## Biaxial strain in the (100) plane and the minimum direct gap of SnSe (Pnma)

Calculations with PBE in GPAW 26.7.0 show at which biaxial strain in the (100) plane the minimum direct gap of SnSe (Pnma) comes to 0.618 eV, within 0.010 eV. Before these calculations, the structures were relaxed with a different method, rev-vdW-DF2. We can compute results at -2.4, -1.6, -0.8 and 0 %, and at no other setting.

The first run, at -2.4 %, gives 0.467 eV.

The search started from an extreme setting. That run gave a value that was too low. All remaining settings therefore lie on one side. The next choice was -0.8 %, which gave 0.617 eV.

This meets the target of 0.618 eV within the tolerance. The search ends after two runs.